**Finding the pressure that gives ZrRu3N4 (Cmmm) a chosen mean nearest-neighbour distance**

At which pressure does the mean nearest-neighbour distance of ZrRu3N4 (Cmmm) come to 2.1310 Å, within 0.0010 Å? The following runs with r2SCAN in VASP 6.6.1 settle this. In this workflow the setting can take the values 0, 3, 6 and 12 GPa and nothing in between.

Our first setting is 0 GPa. The result is 2.1370 Å.

The current value is too high. Since pressure usually brings the atoms closer together, the next setting has to lie on the side that corrects this, which is 6 GPa. It gives 2.1247 Å.

Drawing a straight line through the last two results, we expect the target near 2.9 GPa. We run the closest available setting, 3 GPa, and get 2.1307 Å.

That is close enough to 2.1310 Å to fall within the tolerance, and the search stops after three runs.